The question is at which pressure the minimum optical phonon frequency of AgHF2 (R-3m) reaches 90 cm⁻¹, within 7 cm⁻¹. Calculations with PBEsol in Quantum ESPRESSO 7.5 answer it. Values can be obtained at 0, 4, 8 and 12 GPa, but not in between.

The first run, at 12 GPa, gives 27 cm⁻¹. The opening run used the extreme setting at one end. Its result was too low. So the search moves inward to 4 GPa. This gives 72 cm⁻¹. A linear estimate from the last two runs puts the target near 0.8 GPa. The closest available setting is 0 GPa, which gives 107 cm⁻¹. No setting meets the target of 90 cm⁻¹. It lies between the results for 0 GPa and 4 GPa, which are neighbours. Both miss the tolerance. The nearest result is 107 cm⁻¹, from 0 GPa. Linear interpolation puts the target at about 1.9 GPa.

The table below lists all runs in the order in which they were made.

\begin{tabular}{lr}
\hline
pressure (GPa) & min. optical phonon at Γ (cm⁻¹) \\
\hline
12 & 27 \\
4 & 72 \\
0 & 107 \\
\hline
\end{tabular}